Task: set the biaxial strain in the (100) plane so that the density of PbZrO3 (Amm2) is 8.115 g/cm³, within 0.030 g/cm³. Method: PBEsol. Program: Quantum ESPRESSO. Runs are possible only at -3, -1.5, 0, +1.5 and +3 %.

At 0 %, the first run gives 7.955 g/cm³. Result so far: too low. From physics, stretching a crystal usually lowers its density. The search therefore continues with -1.5 %, which gives 8.113 g/cm³. This is close enough. The search stops.